Runs in CP2K with LDA are used to find the biaxial strain in the (11-20) plane at which the density of AlGa4Sb5 (R3m) comes to 5.498 g/cm³, to within 0.010 g/cm³. No setting other than -1.6, -0.8, 0, +0.8 and +1.6 % can be run.

First run at +1.6 %: the result is 5.315 g/cm³. +0.8 % is tried next because the value so far is too low and stretching a crystal usually lowers its density. The result is 5.379 g/cm³.

The last two runs, joined by a straight line, point to about -0.69 %. The run is made at -0.8 %, the nearest setting, and gives 5.503 g/cm³. This is close enough, and the search ends.